Adjusting the biaxial strain in the (100) plane to set the mean nearest-neighbour distance of Cu2ZnSnSe4 (I-4)

For Cu2ZnSnSe4 (I-4), the aim was to find the biaxial strain in the (100) plane at which the mean nearest-neighbour distance came to 2.4463 Å, to within 0.0005 Å. This was done by calculations with r2SCAN, using the unnamed code. Only the settings -0.5, 0, +0.5 and +1 % were open to calculation.

The search began at 0 %, where the value came out at 2.4399 Å. The value obtained so far was too low. Since stretching a crystal usually moves its atoms apart, the next run used +1 %, which gave 2.4462 Å. With this value inside the tolerance, the search was complete after two runs.